## TiCrN2 (P4/mmm): finding the strain along [001] under uniaxial stress that gives the wanted mean nearest-neighbour distance

The mean nearest-neighbour distance of TiCrN2 (P4/mmm) should come to 2.071 Å (tolerance 0.003 Å). The strain along [001] under uniaxial stress is varied, and each setting is calculated with PBE in GPAW. Calculations are limited to -3, -2, -1 and 0 %.

Beginning with -3 %, the value comes out at 2.028 Å.

Stretching a crystal usually moves its atoms apart. With the value too low, that points to -2 % as the next setting. Result: 2.049 Å.

Straight-line estimate: -1.0 %. The run at -1 %, nearest to it, yields 2.070 Å.

Close enough to 2.071 Å. Stopped after three runs.